# Selecting from crystals of space group I4/mmm by elastic constant C44

Which of 10 crystals of space group I4/mmm has an elastic constant C44 of 112 GPa, within 4 GPa? The elastic constant C44 is calculated for one candidate at a time with r2SCAN in the unnamed code. Previous calculations give the following mean nearest-neighbour distances for the candidates.

```
candidate,mean nearest-neighbour distance (Å)
Nb2Si2C3,2.09
Ni8W,2.48
TaMo2,2.75
AlCu2,2.52
La3Te2S,3.00
NiCu2Pt,2.58
Ta8Cr,2.78
Sc2AlN3,2.09
NbAl5Ir2,2.59
Ru2Ge3,2.59
```

In earlier results for crystals of space group I4/mmm, the mean nearest-neighbour distance and the elastic constant C44 mostly move in opposite directions, so that a larger mean nearest-neighbour distance tends to accompany a lower elastic constant C44. This informs the choice of candidate.

The first result, for La3Te2S, is 18 GPa.

The value lies below the target. Moving to a smaller mean nearest-neighbour distance, the next choice is Ni8W (mean nearest-neighbour distance: 2.48 Å), with the result 145 GPa.

The value lies above the target. Moving to a larger mean nearest-neighbour distance, the next choice is NbAl5Ir2 (mean nearest-neighbour distance: 2.59 Å), with the result 109 GPa.

With this result inside the tolerance, the crystal is identified and the search stops.